# A crystal with a set elastic constant C33, sought among crystals that contain magnesium

Target: an elastic constant C33 of 85.9 GPa, within 6.0 GPa, among 11 crystals that contain magnesium. Each candidate is calculated in turn with MACE-MPA-0+D3(BJ) in MACE 0.3.16. Earlier calculations give the following values of volume per atom for the candidates.

```
candidate            volume per atom (Å³)
MgHf2ZnO6 (R3)                       11.6
MgSc2SnO6 (P-6m2)                    12.1
MgZnCdSe3 (P3m1)                     25.9
Mg3SeO6 (R-3)                        10.4
Mg3ZnSi2Sn2O12 (R3)                  10.2
MgZnCd2S4 (P3m1)                     23.1
MgZnCd2O4 (P3m1)                     14.2
MgZnSn2O6 (R3)                       11.5
MgZnCd2Se4 (P3m1)                    26.6
MgAsSe3 (R-3)                        24.3
MgZnCd2Te4 (P3m1)                    33.0
```

The choice was guided by earlier results for crystals that contain magnesium: where the volume per atom is larger, the elastic constant C33 is mostly lower.

1. MgZnSn2O6 is calculated first. Its elastic constant C33 comes out as 227.9 GPa.
2. The result is too high, so a crystal with a larger volume per atom is taken next: MgZnCdSe3, with 25.9 Å³. It gives 89.1 GPa.

With this, a crystal matching the target of 85.9 GPa is identified. The search ends here.